The search covers 12 crystals of three elements and looks for a density of 3.994 g/cm³ ± 0.200 g/cm³. Each candidate gets its own MACE-MPA-0 calculation in MACE.

The following list shows the mean atomic mass, known for all candidates.

| candidate | structure | mean atomic mass (u) |
|---|---|---|
| ScGa3O6 | P-3m1 | 35.0 |
| Zn5CdS6 | P3m1 | 52.6 |
| Al5P3N2 | R3m | 25.6 |
| Fe3HgC | Pm-3m | 76.0 |
| La2Cu2Ag | P4/mbm | 102.6 |
| ScPO4 | Cmmm | 23.3 |
| Hf2Al3Pd | R-3m | 90.7 |
| Zr2NbC3 | P-3m1 | 51.9 |
| LaVGe3 | P6_3/mmc | 81.5 |
| Mo3SiGe5 | C2 | 75.5 |
| Y3InN4 | I4/mmm | 54.7 |
| MnCu6O8 | R-3m | 37.6 |

In crystals of three elements, a higher mean atomic mass usually comes with a higher density, according to earlier results. The search relies on this.

The first candidate is Fe3HgC, with a density of 10.708 g/cm³.

The result exceeds the target. We move to a lower mean atomic mass and pick ScPO4 (23.3 u), which gives 3.985 g/cm³.

The result matches the target of 3.994 g/cm³ within the tolerance. This is the crystal the search looks for.